Using the unnamed code and PBE, we sought the biaxial strain in the (0001) plane at which the density of Si7GeC8 (R3m) comes to 3.587 g/cm³, with a tolerance of 0.008 g/cm³. No setting other than -0.8, 0, +0.8 and +1.6 % can be run.

First result: 3.541 g/cm³, at 0 %.

With the value too low and given that stretching a crystal usually lowers its density, the search continues at −0.8 %: 3.592 g/cm³.

That meets the target: −0.8 % gives 3.592 g/cm³, after two runs.

Exactly 3.587 g/cm³ would follow at roughly −0.722 %, interpolated between runs.